# Picking from crystals of space group Cm by Debye temperature

The question now is which of 10 crystals of space group Cm has a Debye temperature of 352.1 K, to within 9.0 K. I calculate the Debye temperature with SevenNet-0 in SevenNet 0.13.0, one candidate at a time. For each candidate the mean nearest-neighbour distance is already available from earlier calculations. I list them here.

```
candidate      mean nearest-neighbour distance (Å)
Cd3Pb3Te3Se2S                                2.944
MgZnCdO3                                     2.033
AlGa3Bi2As2                                  2.551
Mg2Al3InO8                                   1.926
Ga3InSb2As2                                  2.572
AlIn5P6                                      2.509
Al2NiCu                                      2.477
Mg2Zn3CdO6                                   2.010
MgZn2Cd3O6                                   2.050
Hf2Sn2SeS7                                   2.574
```

I rely on a pattern seen earlier for crystals of space group Cm: those with a larger mean nearest-neighbour distance mostly show a lower Debye temperature.

My first choice is MgZn2Cd3O6, with a result of 309.0 K. That is too low, so I turn to a crystal with a smaller mean nearest-neighbour distance: Mg2Al3InO8, at 1.926 Å. It gives 596.6 K. From a linear estimate based on the last two results, the target should lie near a mean nearest-neighbour distance of 2.031 Å. The closest remaining candidate is MgZnCdO3 (2.033 Å). It gives 358.2 K. That is within the tolerance, so this is the crystal I was looking for.